Using SevenNet-0 in SevenNet 0.13.0, candidates from 10 chlorine-doped crystals are calculated one after another to find a substitution energy of 1.450 eV, within 0.200 eV.

From earlier calculations, the distances to the site's neighbours of the candidates are as follows.

```
candidate   crystal structure                             defect  mean distance to neighbours (Å)
Ba2HfTaO6              P4/mmm         Cl-doped, cell of 30 atoms                             2.37
HgZnTe2                  P3m1         Cl-doped, cell of 36 atoms                             3.11
Ta2O5                    Cmmm         Cl-doped, cell of 28 atoms                             2.49
Mg2SnPb3S6               P3m1         Cl-doped, cell of 36 atoms                             3.12
MgZnCdO3                 P3m1         Cl-doped, cell of 36 atoms                             2.59
TaAlO4                   C2/m         Cl-doped, cell of 36 atoms                             2.50
Li2Se            antifluorite         Cl-doped, cell of 48 atoms                             2.78
GaIn3O6                    R3         Cl-doped, cell of 40 atoms                             2.49
YIO                         –  Cl-doped, sheet, cell of 24 atoms                             2.56
ZnSiO3                   C2/m         Cl-doped, cell of 30 atoms                             2.35
```

The choice draws on earlier results for chlorine-doped crystals: those with a larger distance to the site's neighbours mostly show a lower substitution energy.

1. Starting with Cl-doped Ta2O5, the calculation gives 2.787 eV.
2. With the result too high, Cl-doped MgZnCdO3 is chosen for its larger distance to the site's neighbours of 2.59 Å. It yields 1.527 eV.

With this result, the crystal sought has been found.